This search seeks the biaxial strain in the (001) plane at which the volume per atom of Ge2BiSb3Te8 (Pm) equals 31.3 Å³ within 0.1 Å³, computed with rev-vdW-DF2 in VASP. Calculations are available only at -2, -1, 0, +1 and +2 %.

The first run, at 0 %, gives 31.6 Å³. The current value is too high, and stretching a crystal usually gives it more volume. The search therefore moves to -2 %, with 31.0 Å³. A linear estimate from the last two runs points to about -1.0 %. We run the nearest setting, -1 %, and obtain 31.3 Å³. The result lies within tolerance, so the search stops after three runs.